Calculations with PBE, run in VASP, can tell us at which pressure the mean nearest-neighbour distance of Nb2ZnSe6 (P4_2/mnm) comes to 2.52 Å, within a tolerance of 0.01 Å. It helps to keep in mind that the calculations cover just 0, 2, 4, 6 and 8 GPa, and nothing beyond these settings.

At 0 GPa, the starting point, the result is 2.56 Å. It is known that pressure usually brings the atoms closer together. Because the result obtained so far is too high, the next run uses 2 GPa, and it yields 2.54 Å. A linear estimate from the last two runs puts the target near 4.0 GPa. The nearest setting we can use is 4 GPa, and it yields 2.52 Å. This is close enough to the target of 2.52 Å, so the search stops after three runs.